Goal for AlAs (rock salt): find the share of As replaced by Sb that gives a mean nearest-neighbour distance of 2.6794 Å, to within 0.0100 Å. Runs are done in UPET at the PET-OMat-S level. Calculations are limited to 0, 25, 50, 75 and 100 %.

Starting at 75 %, the calculation gives 2.8287 Å. Since the value is too high and the trend is unknown, a test run follows at 100 %: 2.8745 Å. Wrong direction. The next run goes to the other side, 50 %, and gives 2.7723 Å. The last two runs, joined by a straight line, put the target near 5 %. Next is 0 %, the nearest available, with 2.6543 Å. Results at 0 % and 50 % lie on either side of the target. Next, 25 %: 2.7212 Å. Neither 0 % nor 25 % comes within the tolerance, though 2.6794 Å lies between their results and no setting lies between them. Nearest: 0 %, with 2.6543 Å. Drawing a straight line between the results gives about 9 %.